For GePb4C3 (Amm2), the aim is to locate the biaxial strain in the (010) plane at which the density equals 9.03 g/cm³ within 0.02 g/cm³. The runs below were done with PET-MAD-S 1.6 in UPET 0.3.1. Calculations for this entry are available only at -3, -2, -1 and 0 %.

The first run, at 0 %, gives 8.82 g/cm³. The value so far is too low, and since stretching a crystal usually lowers its density, the next setting to try is −2 %, which gives 9.04 g/cm³. The result lies within the allowed deviation from the target, so the search ends after two runs. An interpolation between the runs places the exact value of 9.03 g/cm³ at roughly −1.91 %.